## Share of O replaced by S and the mean nearest-neighbour distance of NaTaO3 (cubic perovskite)

At which share of O replaced by S does the mean nearest-neighbour distance of NaTaO3 (cubic perovskite) reach 2.46 Å, within 0.02 Å? PBE calculations in CP2K are used to find out. Runs are available only at 0, 33.3, 66.7, 83.3 and 100 %.

We begin at 33.3 % and obtain 2.23 Å. The value falls short of the target. With a single point the direction is unknown, so the next run is at 0 %, giving 2.14 Å.

The step went the wrong way. At 66.7 %, on the other side, the result is 2.38 Å. From the last two runs, a straight line places the target at roughly 89 %, so the nearest available setting, 83.3 %, is run next and gives 2.45 Å. This meets the target of 2.46 Å within the allowed deviation. No further runs are needed.

The complete set of runs, in the order they were made, appears in the table below.

```
share replaced (%)	mean nearest-neighbour distance (Å)
33.3	2.23
0	2.14
66.7	2.38
83.3	2.45
```